Goal: find the biaxial strain in the (0001) plane at which the density of Si2Ge5Sn (R3m) is 4.50 g/cm³, give or take 0.01 g/cm³. The calculations are done with PBE in VASP. The available settings are -1.5, -0.75, 0, +0.75 and +1.5 %, and no others can be run.

The first run, at 0 %, gives 4.59 g/cm³. The value so far is too high. Since stretching a crystal usually lowers its density, the next setting to try is +1.5 %, and it gives 4.48 g/cm³.

The target lies between the results at 0 % and +1.5 %, so we try +0.75 %, which lies between them. It gives 4.53 g/cm³. No setting hits the target here. +0.75 % and +1.5 % sit next to each other and their results bracket 4.50 g/cm³, yet both miss the tolerance. The nearest one is +1.5 %, at 4.48 g/cm³, and interpolating linearly between them puts the target at roughly +1.20 %.